**Searching over the pressure to reach a target volume per atom for Cr2Al (I4/mmm)**

For Cr2Al (I4/mmm), we looked for the pressure at which the volume per atom was 11.93 Å³, give or take 0.02 Å³. We ran HSEsol in the unnamed code at one setting after another. We could only run calculations at 0, 2, 4 and 6 GPa, so we limited the search to these settings.

The first run, at 6 GPa, gave 11.63 Å³. At this point the value was too low. We knew that pressure lowers the volume per atom, so we chose 2 GPa as the next setting, on the side that this pointed to. It gave 11.83 Å³.

The last two runs defined a straight line, which met the target at about 0.0 GPa. We chose 0 GPa as the nearest setting, and it gave 11.94 Å³. That was close enough, and the search ended here.